Calculations with MS-B86bl in VASP are used to find, among 10 crystals with the rock-salt structure, one with a lattice parameter a of 5.74 Å within 0.06 Å. Each calculation treats a single candidate. The mean atomic mass of each candidate is already known and is listed in the following table.

| candidate | mean atomic mass (u) |
|---|---|
| CdTe | 120 |
| InAs | 95 |
| CdSe | 96 |
| InSe | 97 |
| GaS | 51 |
| GaTe | 99 |
| TaC | 96 |
| TiN | 31 |
| AlSe | 53 |
| GaSe | 74 |

Within crystals with the rock-salt structure, those with a higher mean atomic mass have in earlier results mostly shown a larger lattice parameter a. The next candidate is chosen with this in mind.

1. GaTe is calculated first and gives 5.84 Å.
2. Since the value is too high, the search moves to a lower mean atomic mass and takes CdSe (96 u), which yields 5.71 Å.

This is the crystal that was looked for, and the search stops here.